For NaNO3 (R-3c), we look for the pressure at which the band gap comes to 5.249 eV, allowing a deviation of 0.008 eV. Each run uses HSE06@PBE in GPAW. Structural relaxation was not part of these runs: it had been done before with PBEsol. Calculations are available only at the following settings: 0, 2, 4, 6 and 8 GPa.

Starting at 0 GPa, the calculation yields 5.195 eV. Here the first result is too low, and it came from an extreme setting. That leaves settings on one side only. Taking 4 GPa next, we obtain 5.278 eV.

Next, a straight line through the two latest points suggests about 2.6 GPa. The nearest available choice, 2 GPa, yields 5.246 eV. Here the result meets the target within the tolerance, and the search is complete after three runs.